The question here is which of 10 crystals that contain germanium has a degree of spin polarisation near the Fermi level of 51.53 %, within 2.00 %. We calculate the degree of spin polarisation near the Fermi level one candidate at a time, with PW91 in GPAW. We started from structures that had been relaxed with PBEsol.

For every candidate the mean atomic mass is known in advance, as shown here.

| candidate | structure | mean atomic mass (u) |
|---|---|---|
| Hf3Co3SiGe2 | P-62m | 98.40 |
| CrFeRh4Ge2 | R-3m | 83.09 |
| Ti3Co3SiGe2 | P-62m | 54.86 |
| Co6GeSnC2 | P4/mmm | 56.90 |
| Mn6GeSnC2 | P4/mmm | 54.50 |
| ScFeGe | P-62m | 57.81 |
| Fe2Co4GePb | P4/mmm | 78.41 |
| MgFeGe | P-62m | 50.93 |
| VGeSn | Fdd2 | 80.76 |
| CrFeIr4Ge2 | R-3m | 127.75 |

The search draws on a trend seen in earlier results for crystals that contain germanium: a higher mean atomic mass mostly comes with a lower degree of spin polarisation near the Fermi level.

1. Our first calculation is for Fe2Co4GePb, with a result of 35.59 %.
2. Since we fell short, the next choice is ScFeGe, with a lower mean atomic mass of 57.81 u. Its result is 52.30 %.

That matches 51.53 % within the tolerance, so this crystal is the one, found after two runs.